Target: a volume per atom of 20.50 Å³ for YCu (CsCl type), with a tolerance of 0.05 Å³. The setting to vary is the pressure, and the calculations use SevenNet-0 in SevenNet. The settings available for the runs are 0, 1, 2, 3 and 4 GPa, and no others.

Run one is at 0 GPa. It gives 21.04 Å³.

Our value is too high, and pressure lowers the volume per atom. The search therefore moves to 2 GPa, where we get 20.50 Å³.

That result is close enough to the target of 20.50 Å³, and we stop after two runs.